At which biaxial strain in the (001) plane does the density of AlInAsN (Pmm2) reach 5.172 g/cm³, within 0.007 g/cm³? PBE calculations in Quantum ESPRESSO 7.5 are used to find out. No settings other than -1.5, -0.75, 0, +0.75 and +1.5 % can be run.

We start at +0.75 % and obtain 5.062 g/cm³. The search moves to 0 %, because the value is too low and stretching a crystal usually lowers its density. The result there is 5.099 g/cm³. A straight line through the last two results puts the target near -1.48 %. We run the nearest available setting, -1.5 %, and get 5.176 g/cm³. This is within the tolerance, so the search ends after three runs.